Targeting a given effective electron mass within crystals of four elements

To find a crystal with an effective electron mass of 0.126 mₑ within 0.030 mₑ among 11 crystals of four elements, candidates are calculated one after another with revTPSS in VASP. For each candidate, the minimum direct gap is known from earlier calculations and appears in the following table.

\begin{tabular}{lrr}
\hline
candidate & structure & minimum direct gap (eV) \\
\hline
LaScAl2O6 & P-3m1 & 3.93 \\
SrCaTeS & R3m & 2.33 \\
HfSnPb2O6 & P4/mmm & 2.50 \\
Y2AlGa3N6 & Cm & 1.78 \\
Sr2NbAlO6 & I4/m & 2.87 \\
Ga2CuPS2 & I-4m2 & 0.52 \\
YAlGaN3 & Imm2 & 1.45 \\
Rb2CdSe2O6 & R-3m & 4.15 \\
HfSiSn2O8 & Cmmm & 2.16 \\
GePbTeS & R3m & 0.55 \\
Li2TiTeO6 & R3 & 2.94 \\
\hline
\end{tabular}

Among crystals of four elements, a larger minimum direct gap mostly goes with a larger effective electron mass, according to earlier results. The search uses this trend to pick the next candidate.

The search opens with Y2AlGa3N6, at 0.286 mₑ.

The next candidate, YAlGaN3, has a smaller minimum direct gap of 1.45 eV, chosen because the last result was too high. Its result is 0.179 mₑ.

A value that is too high calls for a smaller minimum direct gap, so GePbTeS, whose minimum direct gap is 0.55 eV, is calculated next, giving 0.153 mₑ.

This is the crystal that matches 0.126 mₑ, found after three runs.